The task: find, among 11 crystals of space group F-43m, a crystal whose density is 6.3 g/cm³, within 0.2 g/cm³. Each candidate gets its own PBEsol calculation in Quantum ESPRESSO.

Our starting point is the mean atomic mass of each candidate, listed below.

```
candidate,mean atomic mass (u)
SrCaZrVO6,36.59
Ag4WMoO8,59.95
SnSiO4,35.13
SrHfNbPbO6,66.22
CsRbInAgI6,120.25
AlNiCu2,53.19
BaSrFeCuO6,44.03
KNaWCl6,50.96
YScIr4,150.46
BaSrTaAlO6,52.89
Si4GePbN8,36.02
```

The choice follows a trend seen in earlier results for crystals of space group F-43m. Those with a higher mean atomic mass mostly have a higher density. For AlNiCu2, our first candidate, the density is 7.7 g/cm³. The value is too high. Next comes SrCaZrVO6, whose mean atomic mass of 36.59 u is lower, and it gives 4.9 g/cm³. Joining the last two results with a straight line, we expect the target near a mean atomic mass of 44.89 u. The nearest candidate left is BaSrFeCuO6, with 44.03 u. It yields 6.3 g/cm³. This is the crystal we are looking for, so the search stops here.